The task: find the biaxial strain in the (001) plane at which Co3Ni2IrRu2 (Pmmm) has a mean nearest-neighbour distance of 2.516 Å, give or take 0.001 Å. Calculations with PBEsol, run in VASP, will answer it. For this question, the allowed settings are -1.5, -0.75, 0, +0.75 and +1.5 %. A run at any other setting is not possible.

Our first try is at 0 %, and it gives 2.512 Å.

So far the value is too low. Since stretching a crystal usually moves its atoms apart, the next setting should lie on the side this points to, so we try +1.5 %. It gives 2.519 Å.

From the last two runs, a linear estimate puts the target at roughly +0.86 %. We take +0.75 %, the nearest available setting, and obtain 2.516 Å.

That is within the tolerance, so +0.75 % is the answer, with 2.516 Å after three runs.